The task here is to find the biaxial strain in the (001) plane that brings the density of Sr2MgWO6 (I4/m) to 6.416 g/cm³, with a tolerance of 0.010 g/cm³. The answer comes from calculations with PBE using the unnamed code. Calculations are available only at the following settings: -3, -2, -1 and 0 %.

At −3 %, the first calculation gives 6.485 g/cm³.

The value so far is too high. Since stretching a crystal usually lowers its density, the next setting should lie on the side this indicates, so we try −2 %. It gives 6.414 g/cm³. This is within the tolerance of the target, so the search ends here.